### Strain along [100] under uniaxial stress as a control on the band gap of La2MgTiO6 (P2_1/c)

For La2MgTiO6 (P2_1/c), we search for the strain along [100] under uniaxial stress that yields a band gap of 3.080 eV within 0.007 eV, running rVV10 calculations in VASP. A prior relaxation with PBE supplies the crystal structures for these calculations. Runs are available at 0, +1, +2 and +3 % and at no other settings.

At 0 %, the first calculation yields 3.168 eV.

With the first run at the edge of the range and its value too high, every remaining candidate lies on one side. The search turns to +2 % and obtains 3.078 eV. This is within the tolerance of the target value, so the search ends.